At which share of Hf replaced by W does the lattice parameter c of HfO2 (P4_2/nmc) come to 5.1624 Å, within 0.0070 Å? CAM-B3LYP calculations in the unnamed plane-wave code were used to find out. Runs were restricted to 0, 6.25, 12.5 and 25 %.

A first calculation at 0 % returned 5.2057 Å. Since the first run was already at the limit of the range and gave too high a value, the remaining settings all lay in one direction. 6.25 % was selected next. Result: 5.1800 Å. By linear estimate from the two latest runs, the target lay near 10.5 %. The next run used 12.5 % and gave 5.1426 Å. No setting met the tolerance. The target of 5.1624 Å lay between the results for the neighbouring settings 6.25 % and 12.5 %, but neither result was close enough. The closest was 6.25 %, with 5.1800 Å. Linear interpolation between the two put the target at about 9.2 %.